### Search over biaxial strain in the (10-10) plane for a set mean nearest-neighbour distance of AlGaSbP (R3m)

The question is which biaxial strain in the (10-10) plane brings the mean nearest-neighbour distance of AlGaSbP (R3m) to 2.506 Å, within 0.003 Å. Calculations with PBE in SIESTA 5.4.2 answer it. Runs are possible only at -3, -1.5, 0, +1.5 and +3 %.

The search starts at 0 %. The result is 2.482 Å. The value so far is too low. It is known that stretching a crystal usually moves its atoms apart. This points to +1.5 %. The run there gave 2.496 Å. Fitting a straight line to the last two points puts the target at about +2.6 %. The run at +3 %, the nearest option, gives 2.511 Å. No setting meets the target. The neighbouring settings +1.5 % and +3 % bracket 2.506 Å. Neither result is within the tolerance. The closer one is +3 %, at 2.511 Å. A straight line between the two reaches 2.506 Å at about +2.5 %.